For AlB3P4 (P-43m), the strain along [111] under uniaxial stress is varied until the band gap is within 0.02 eV of 1.05 eV. The runs use MS2 in GPAW. The crystal structures were relaxed with LDA before these calculations. Only the following settings can be computed: 0, +1.5, +3 and +4.5 %.

At 0 %, the first calculation gives 1.35 eV. The first run used the setting at one end of the range. Its value was too high. Only settings on one side are left, so +1.5 % is next. It gives 1.26 eV. The last two runs define a straight line that meets the target at about +5.0 %. Running at the nearest available setting, +4.5 %, gives 1.04 eV. The value falls inside the tolerance, which ends the search.

For reference, all runs are tabulated below in the order of execution.

\begin{tabular}{lr}
\hline
strain (\%) & band gap (eV) \\
\hline
0 & 1.35 \\
1.5 & 1.26 \\
4.5 & 1.04 \\
\hline
\end{tabular}